At what pressure does the mean nearest-neighbour distance of ReWO6 (P4/mmm) come to 1.8704 Å, within 0.0010 Å? I answered this with PBEsol calculations in VASP. For this part of the report, the only settings that could be modelled were 0, 3, 6 and 9 GPa.

At 0 GPa, the first calculation gives 1.8839 Å.
It is known that pressure usually brings the atoms closer together. As the result up to this point was too high, this pointed towards 6 GPa, which gave 1.8701 Å.
This is close enough to 1.8704 Å to meet the tolerance, and so the search ended.